Among 11 crystals of space group P2/m, the question is which has an effective electron mass of 0.82 mₑ, within 0.03 mₑ. To answer it, candidates are calculated in turn with PBEsol in GPAW. Values of the minimum direct gap for all candidates, known from earlier calculations, are given here.

```
candidate   minimum direct gap (eV)
NaLaMg4Bi4                    0.481
MgInS2I                       1.330
ZrHf2TiO8                     2.421
NaLaMg4Sb4                    0.506
TiGe3O8                       1.279
SiGe3O8                       2.073
NaLaMg4P4                     0.916
KSc2AgS4                      1.238
ScInCu2O4                     1.421
ZrHf3O8                       3.765
NaLaMg4As4                    0.833
```

Within crystals of space group P2/m, the effective electron mass has mostly been larger where the minimum direct gap is larger, according to earlier results. This rule, limited to crystals of space group P2/m, steers the choice of candidates.

The first candidate is SiGe3O8, with an effective electron mass of 0.28 mₑ.

The value is too low. A larger minimum direct gap should help, so ZrHf3O8 (3.765 eV) is next. Its result is 0.84 mₑ.

The search ends with this crystal, after two runs.